# Effective hole mass among crystals of three elements

The task is to find, among 11 crystals of three elements, a crystal whose effective hole mass is 1.08 mₑ to within 0.04 mₑ. The effective hole mass is computed with r2SCAN in VASP, one crystal after another. We did not relax the structures again, since they had already been relaxed with rev-vdW-DF2.

Before starting, it helps to collect what earlier calculations tell us about the band gap of each candidate:

| candidate | structure | band gap (eV) |
|---|---|---|
| BaSnO2 | Pma2 | 2.089 |
| W4SeS7 | P3m1 | 0.977 |
| In2PCl | P-6m2 | 0.884 |
| ZrSO | P3m1 | 2.020 |
| MgPbO2 | P4/nmm | 2.262 |
| AlSbO3 | P4mm | 1.433 |
| Sn8Se3S5 | Cm | 0.862 |
| Ge3SnS4 | Pm | 1.109 |
| Sn2H2O | C2/m | 0.591 |
| Ca3SnI8 | P3m1 | 2.406 |
| ZnSnS2 | R3m | 1.140 |

Previous results for crystals of three elements indicate that the effective hole mass is mostly larger when the band gap is larger. That helps us choose among the candidates.

1. Our first candidate, BaSnO2, gives 0.61 mₑ.
2. As the value falls short of the target, the next candidate is chosen with a larger band gap. This is Ca3SnI8 (2.406 eV), which yields 2.32 mₑ.
3. From the last two results, a linear estimate gives a band gap of about 2.176 eV. Among the crystals not yet calculated, MgPbO2 is closest with 2.262 eV. Its result is 1.09 mₑ.

This is the crystal that meets the target of 1.08 mₑ, so the search is complete.